## Screening crystals of space group Amm2 for a specified mean nearest-neighbour distance

Candidates: 10 crystals of space group Amm2. Target: a mean nearest-neighbour distance of 2.539 Å, within 0.030 Å. Method r2SCAN, code VASP, one candidate per run. Each candidate's mean atomic mass is available in advance, as listed here.

```
candidate      mean atomic mass (u)
Sr2HfPbO6                     65.69
TiWSi4                        57.34
Zr5Hf5Pt6                    157.44
Ta2NbTl3B2O12                 64.08
BaTi2SnO6                     44.78
HfTiSi4                       56.45
KLaZr2O6                      45.64
Al3B3PN5                      17.87
Ti4NbW2MoSi8                  60.79
K2TaNbO6                      44.80
```

Earlier results for crystals of space group Amm2 show that those with a higher mean atomic mass mostly have a larger mean nearest-neighbour distance. This guides the choice.

First calculated: Ti4NbW2MoSi8, at 2.583 Å. The result exceeds the target. Next is a crystal with a lower mean atomic mass, HfTiSi4 (56.45 u), which gives 2.521 Å. This is the crystal that was looked for, after two runs.